We want to find the pressure at which the maximum zone-centre phonon frequency without LO shift of TiAl (P4/mmm) reaches 326.82 cm⁻¹, within 2.00 cm⁻¹. To answer this, we run PBEsol calculations in VASP 6.6.1. For this question, results are available only for 0, 3, 6 and 9 GPa.

Our starting point is 6 GPa. There the result is 339.61 cm⁻¹. This is too high, and a single run does not tell us which way to go, so we make a second run at 0 GPa. It gives 311.60 cm⁻¹.

Fitting a straight line to the last two points, we expect the target at roughly 3.3 GPa. The closest available choice, 3 GPa, yields 325.94 cm⁻¹. That lies close enough to the target of 326.82 cm⁻¹, and the search is complete after three runs.

Let us collect the runs from this section in one table, keeping the order in which they were done.

```
pressure (GPa)  max. phonon at Γ, no LO shift (cm⁻¹)
6                                             339.61
0                                             311.60
3                                             325.94
```